An elastic constant C33 of 97 GPa, to within 20 GPa, is sought among 12 crystals that contain germanium. One candidate at a time is calculated with PBE in the unnamed code.

The mean nearest-neighbour distance of each candidate is known from earlier calculations and is listed in the following table.

| candidate | structure | mean nearest-neighbour distance (Å) |
|---|---|---|
| Si3Ge3N8 | R-3m | 1.85 |
| GeSn5N8 | I-4 | 2.00 |
| Ge4TeSe3 | R3m | 2.69 |
| MgTi2GeO6 | R3 | 1.94 |
| Si3Ge2C | P3m1 | 2.16 |
| SiGe5N8 | I-4 | 1.82 |
| ZnCdGeSnO6 | R3 | 1.95 |
| Si5Ge | P3m1 | 2.37 |
| HfGeO4 | I4_1md | 1.93 |
| Ge3Sn3As8 | R3 | 2.55 |
| CaSiGe | R3m | 2.69 |
| Si4Ge5Pb | I-4m2 | 2.47 |

The choice is guided by earlier results for crystals that contain germanium, in which the elastic constant C33 is mostly lower where the mean nearest-neighbour distance is larger. For Si3Ge2C, the first candidate, an elastic constant C33 of 232 GPa is calculated. Too high a value calls for a larger mean nearest-neighbour distance, and Si4Ge5Pb, with 2.47 Å, is calculated next, yielding 100 GPa. The target, 97 GPa, is met by this crystal, which is therefore the one sought.